I wanted to find the share of B replaced by Al at which BAs (zinc blende) had a lattice parameter a of 5.496 Å, to within 0.050 Å, and ran MACE-MPA-0 calculations in MACE 0.3.16 to find it. Runs were possible at 0, 25, 75 and 100 % and at no other settings.

Starting at 0 %, I got 4.806 Å. The result from the first run, made at an end setting, was too low. Because no setting existed past that end, the search could only continue in one direction, and 75 % gave 5.511 Å.

With that run inside the tolerance, the search was complete after two runs. By interpolation between the runs, the value of exactly 5.496 Å corresponded to roughly 73.4 %.